# The volume per atom of SrTi2SnO6 (P4/mmm) as a function of pressure

For SrTi2SnO6 (P4/mmm), we seek the pressure that brings the volume per atom to 12.14 Å³, allowing a deviation of 0.02 Å³. The values come from UPET calculations with PET-OMat-S. Calculations are available at 0, 1.5, 3 and 4.5 GPa and at no other settings.

The search opens with a run at 1.5 GPa, which gives 12.19 Å³. So far the result is too high. It is known that pressure lowers the volume per atom, and this points the search toward 4.5 GPa. The value there is 11.99 Å³. At 3 GPa, between 1.5 GPa and 4.5 GPa, whose results enclose the target, the calculation gives 12.08 Å³. For the target of 12.14 Å³, the search ends without a match. The adjacent settings 1.5 GPa and 3 GPa fall on either side of it, neither within the tolerance. Closest is 1.5 GPa, at 12.19 Å³, and a straight line between the two results meets the target near 2.2 GPa.